A minimum direct gap of 2.716 eV, within 0.200 eV, is sought among 14 single layers. The minimum direct gap of each candidate is obtained separately from an LAK calculation in VASP 6.6.1.

Values of the mean nearest-neighbour distance from earlier calculations are available for all candidates and are shown below.

| candidate | mean nearest-neighbour distance (Å) |
|---|---|
| Bi2S3 | 2.81 |
| Bi2Se3 | 2.94 |
| Bi2Te3 | 3.16 |
| GaP | 2.26 |
| InSbTe2S | 2.90 |
| PbBi2Te4 | 3.21 |
| W3MoSe8 | 2.55 |
| MgCl2 | 2.50 |
| GeSeS | 2.49 |
| ZrSeS | 2.63 |
| InSe | 2.69 |
| GaN | 1.86 |
| BN | 1.45 |
| SrBiO2F | 2.28 |

The choice is guided by earlier results for single layers, in which the minimum direct gap mostly falls as the mean nearest-neighbour distance rises.

The search opens with SrBiO2F, for which the result is 1.913 eV.

As the result is too low, the search moves to a smaller mean nearest-neighbour distance and takes GaP (2.26 Å), which comes out at 2.787 eV.

This meets the target of 2.716 eV within the tolerance, so this crystal is the match, after two runs.